Our aim was to find a candidate among 11 crystals of space group R3m with a mean nearest-neighbour distance within 0.0300 Å of 2.4513 Å. The calculations were done one crystal at a time in VASP with PBE. For every candidate the mean atomic mass is already known, and we list it here.

| candidate | mean atomic mass (u) |
|---|---|
| CdSnBiP | 118 |
| TiTaSiC | 67 |
| LuGaFeO4 | 52 |
| CdPtAs2 | 114 |
| In2PN | 69 |
| Zn7Te5Se2 | 90 |
| Ga3In2As4P | 77 |
| Hg4Te3Se | 158 |
| AlSbAs2 | 75 |
| KLiICl | 52 |
| ScInN2 | 47 |

Our choice was guided by earlier results for crystals of space group R3m, where those with a higher mean atomic mass mostly also have a larger mean nearest-neighbour distance.

The first candidate is Hg4Te3Se, and its mean nearest-neighbour distance comes out as 2.8176 Å. The result is too high. CdPtAs2, with a mean atomic mass of 114 u, is a candidate with a lower mean atomic mass, and it gives 2.4661 Å. This crystal fits the target of 2.4513 Å, and the search ends after two runs.